**Finding the strain along [0001] under uniaxial stress at which AlGaW4C2 (P-6m2) has the uniaxial stress we want**

Which strain along [0001] under uniaxial stress brings the uniaxial stress of AlGaW4C2 (P-6m2) to -0.9 GPa? We accept anything within 0.2 GPa. To find out, we run PBEsol in VASP 6.6.1. There are runs at -1, -0.5, +0.5 and +1 %. Those are the only settings we can use.

First try: +0.5 %. That gives 0.9 GPa. The value came out too high. What we know is that more stretching needs more tensile stress. So -0.5 % is the sensible next step. It gives -1.0 GPa. This meets the target -0.9 GPa within the tolerance. No more runs are needed.